## Tuning the volume per atom of ZnS (P6_3mc) by biaxial strain in the (0001) plane

This search looks for the biaxial strain in the (0001) plane at which ZnS (P6_3mc) has a volume per atom of 20.52 Å³, within 0.05 Å³. Each run uses SevenNet-l3i5 in SevenNet 0.13.0. Runs are available only at -2, -1, 0, +1 and +2 %.

Run one is at 0 % and gives 20.25 Å³. The last result was too low. The next setting was chosen on the side indicated by a known effect. That effect is that stretching a crystal usually gives it more volume. With +2 %, the value is 20.79 Å³. From a straight line through the last two runs, the target lies at about +1.0 %. At +1 %, the nearest setting, the result is 20.52 Å³. No further runs are needed. The tolerance is met.